**Target effective electron mass: a search through crystals of three elements**

Which of 10 crystals of three elements reaches an effective electron mass of 0.27 mₑ? A deviation of up to 0.02 mₑ is accepted. The candidates are calculated one after the other, using PBEsol in SIESTA. Known values of the band gap from earlier calculations are listed for all candidates.

| candidate | structure | band gap (eV) |
|---|---|---|
| Li8Te3S | Pm-3m | 2.50 |
| MgWO4 | P2/c | 3.19 |
| Ti3GeO8 | P2/m | 1.51 |
| KHF2 | R-3m | 6.70 |
| Zn4TeSe3 | Cm | 1.05 |
| BaSeO4 | F-43m | 2.94 |
| Si3SnO8 | Imm2 | 3.12 |
| GePbO2 | Cmc2_1 | 1.31 |
| PbZrO3 | cubic perovskite | 2.28 |
| Cs6Br4O | R-3c | 2.09 |

Among crystals of three elements, a larger band gap mostly goes with a larger effective electron mass. Earlier results show this. The search uses it as a guide.

1. First, Li8Te3S is tried. Its effective electron mass is 0.35 mₑ.
2. The last result is too high. A crystal with a smaller band gap is next. This is PbZrO3, with a band gap of 2.28 eV. It gives 0.27 mₑ.

The condition is fulfilled by this crystal. No further candidates are examined.